Goal: a product of resistivity and mean free path of 10.11 ×10⁻¹⁶ Ω m², within 0.30 ×10⁻¹⁶ Ω m², among 9 crystals of space group P6/mmm. Candidates are run singly with PBEsol in the unnamed code.

Earlier calculations give the volume per atom for each candidate:

<table>
<tr><th>candidate</th><th>volume per atom (Å³)</th></tr>
<tr><td>W</td><td>16.1</td></tr>
<tr><td>YPt5</td><td>17.7</td></tr>
<tr><td>SrAg5</td><td>20.8</td></tr>
<tr><td>AlP2</td><td>15.0</td></tr>
<tr><td>SrGa2Ag3</td><td>20.2</td></tr>
<tr><td>In2Ni3Ag</td><td>16.4</td></tr>
<tr><td>SrGa2Ir3</td><td>17.4</td></tr>
<tr><td>YC2</td><td>9.7</td></tr>
<tr><td>SrGe2</td><td>24.9</td></tr>
</table>

Among crystals of space group P6/mmm, a larger volume per atom has mostly gone with a larger product of resistivity and mean free path in earlier results. The search uses this to choose candidates.

1. The search starts with SrGa2Ag3: product of resistivity and mean free path is 13.71 ×10⁻¹⁶ Ω m².
2. The result is above target. Next is AlP2, with a smaller volume per atom of 15.0 Å³, giving 5.16 ×10⁻¹⁶ Ω m².
3. A straight-line estimate gives a volume per atom of about 18.0 Å³. Of the remaining candidates, YPt5 at 17.7 Å³ is nearest. Result: 9.53 ×10⁻¹⁶ Ω m².

The search rule, applied to the data collected, narrows the required volume per atom to between 17.7 Å³ and 20.2 Å³. None of the candidates still untested lies inside these limits. YPt5 came closest, with 9.53 ×10⁻¹⁶ Ω m². The search is therefore stopped without a crystal that meets the target of 10.11 ×10⁻¹⁶ Ω m².